Which of 14 crystals of 5 elements has a longitudinal speed of sound of 5.1 km/s, within 0.2 km/s? To find out, the longitudinal speed of sound is calculated with PET-MAD-S 1.6 in UPET for one candidate at a time. For every candidate we already know the mean atomic mass, as given in the following table.

```
candidate,structure,mean atomic mass (u)
YSc2AlGaN5,Cm,35
Al5InSbAs3P2,P1,55
ScHfVW2Mo,Cm,123
Al5GaSbAs3P2,Cm,51
Na2LiSc3N3Cl3,Cm,28
ZnCu3SiSn3P8,C2,56
Cs3RbLi2In2I12,R3m,113
Cs2AgBiI5Br,I4mm,130
Cs2LiGaHF5,Cm,44
HfSiGePbO8,P-1,51
ZnBeGe2As2P2,C2,54
Mg3ZnSi2Sn2N8,C2,34
ZrHfTi2Si2Ge2,Pm,71
InCu2Pd2SnBi2,P3m1,124
```

To guide the choice, we rely on earlier results for crystals of 5 elements: in these, a higher mean atomic mass is mostly found together with a lower longitudinal speed of sound.

1. Our first calculation is for Al5InSbAs3P2, and the result is 5.5 km/s.
2. Since the value is too high, we choose ZnCu3SiSn3P8, which has a higher mean atomic mass of 56 u. The calculation yields 5.0 km/s.

This crystal therefore meets the target of 5.1 km/s within the tolerance, and the search ends after two runs.